Tuning the volume per atom of AlGaCoPd (P4mm) by pressure

Which pressure gives AlGaCoPd (P4mm) a volume per atom of 12.51 Å³, to within 0.03 Å³? Calculations with PBEsol in VASP 6.6.1 are used to find out. Consider only 0, 2, 4, 6 and 8 GPa, since runs at any other setting are not possible here.

Start with 0 GPa. The result is 12.79 Å³.

With the value too high, the next setting is chosen on the side indicated by the fact that pressure lowers the volume per atom. This is 4 GPa, and the result is 12.52 Å³.

The result is within the tolerance of the target value, so no further run is needed. The search took two runs.